Worked exercise: using r2SCAN in the unnamed plane-wave code, determine the strain along [010] under uniaxial stress for which the mean nearest-neighbour distance of Pd2Pt2SiGe (Cm) equals 2.4539 Å to within 0.0006 Å. We are restricted to the settings -2.4, -1.2, 0, +1.2 and +2.4 %, since runs are possible at these and at no others.

The first run, at -1.2 %, gives 2.4569 Å. We are above the target, but with only one point we cannot say which way to move. A run at +1.2 % gives 2.4505 Å. A straight line through the last two runs reaches the target at about -0.1 %. The nearest available setting is 0 %, which gives 2.4538 Å. This lies within the tolerance, so we are finished after three runs.

Collecting the runs together in the order in which they were made gives the following table.

```
strain (%),mean nearest-neighbour distance (Å)
-1.2,2.4569
1.2,2.4505
0,2.4538
```